Cu5AuI6 (P3m1): dependence of the strain normal to the plane on biaxial strain in the (11-20) plane

Calculations with PBEsol in GPAW were used to find the biaxial strain in the (11-20) plane that brings the strain normal to the plane of Cu5AuI6 (P3m1) to −1.202 % within 0.200 %. Calculations are available only at -2, -1, +1 and +2 %.

A first run was made at −1 %. It gives 1.175 %. It is known that a crystal that is stretched in a plane usually gets thinner across it. As the value so far is too high, the next run used +1 % and yielded −1.123 %. This is within the tolerance, and the search ends after two runs.